The problem is to find the shear strain between [001] and [110] at which the mean nearest-neighbour distance of GeO2 (rutile) reaches 1.8843 Å, within 0.0020 Å. Calculations with rigid-ion Morse in LAMMPS are used to answer it. Runs may be carried out at 0, +2.25, +4.5 and +6.75 %, and at no other settings.

At 0 %, the initial run gives 1.8961 Å. The first run was made at the extreme setting, and the value obtained is too high. Only settings on one side remain, so +4.5 % is taken next. It gives 1.8708 Å. A straight line through the last two runs reaches the target at about +2.1 %. The nearest available setting is +2.25 %, which gives 1.8835 Å. The result is within the tolerance, so the target of 1.8843 Å is met and no further runs are needed.